The aim is to identify, among 12 crystals of four elements, one whose maximum zone-centre phonon frequency without LO shift equals 361.25 cm⁻¹ within 20.00 cm⁻¹. Each candidate is calculated separately in UPET using PET-OMAD-S.

Previous calculations give the following values of the mean nearest-neighbour distance for the candidates.

| candidate | structure | mean nearest-neighbour distance (Å) |
|---|---|---|
| MgHg3Se2S2 | P3m1 | 2.55 |
| La2Cu2SnPb | P-6m2 | 2.88 |
| Al2InAs2P | I-4m2 | 2.46 |
| BaCaAu2Si2 | Pmm2 | 2.72 |
| YGa3In2N6 | P3m1 | 2.01 |
| NbSbAs2I2 | Imm2 | 2.69 |
| Ga2BSbAs2 | I-4m2 | 2.34 |
| ScAl2GaN4 | P3m1 | 1.93 |
| GaIn2SbAs2 | I-4m2 | 2.60 |
| Ca2SiSnP4 | I-4 | 2.42 |
| Na2WSnO6 | R-3 | 2.02 |
| Sb2As2Te5Se | Cm | 2.84 |

For crystals of four elements, previous results show a tendency for the maximum zone-centre phonon frequency without LO shift to be lower where the mean nearest-neighbour distance is larger. This is used to guide the search. The first candidate is Na2WSnO6, whose maximum zone-centre phonon frequency without LO shift comes out as 885.14 cm⁻¹. Too high, so BaCaAu2Si2 is tried next, with a larger mean nearest-neighbour distance of 2.72 Å. Its result is 349.18 cm⁻¹. BaCaAu2Si2 meets the target, with 349.18 cm⁻¹, after two runs.